### Finding the share of P replaced by N for a target lattice parameter c in Ga2AsP (P3m1)

Target: a lattice parameter c of 6.20 Å ± 0.02 Å for Ga2AsP (P3m1), by adjusting the share of P replaced by N. Calculations: PBE, the unnamed code. Settings available for runs: 0, 33.3, 66.7 and 100 %. Intermediate values are not covered.

A first run at 0 % yields 6.54 Å.

66.7 % is tried next and gives 6.19 Å. It was the only direction left, because the first run used an extreme setting and its value was too high.

This meets the target of 6.20 Å within tolerance, and the search ends after two runs in total.